Finding a crystal with a chosen shear modulus among crystals of space group R-3m that contain palladium

Among 13 crystals of space group R-3m that contain palladium, we look for a shear modulus of 90 GPa, within 3 GPa. The shear modulus of each candidate is calculated in turn, with MACE-MPA-0 in MACE 0.3.16. For each candidate, the formation energy is known from previous calculations. We list these values first.

| candidate | formation energy (eV/atom) |
|---|---|
| Zn2PdPtO4 | -0.897 |
| Ni3Pd4 | 0.057 |
| Co2NiPd | 0.058 |
| Ni4Pd | 0.068 |
| CoPdPt2Si8 | -0.361 |
| Li2Pd3SN8 | 0.898 |
| Co4AgPd3 | 0.205 |
| PdPt3 | -0.019 |
| NaPd2O3 | -0.892 |
| Ni3Pd | 0.074 |
| Fe3Pd2 | 0.050 |
| Co3Pd2 | 0.094 |
| Al2Au3Pd3 | -0.453 |

Earlier results for crystals of space group R-3m that contain palladium show that those with a higher formation energy mostly have a higher shear modulus. We use this to guide the choice. We begin with Ni3Pd, which gives 86 GPa. That is too low, so we turn to a crystal with a higher formation energy: Co3Pd2, with 0.094 eV/atom. It gives 88 GPa. That is within the tolerance, so this crystal is the one we wanted.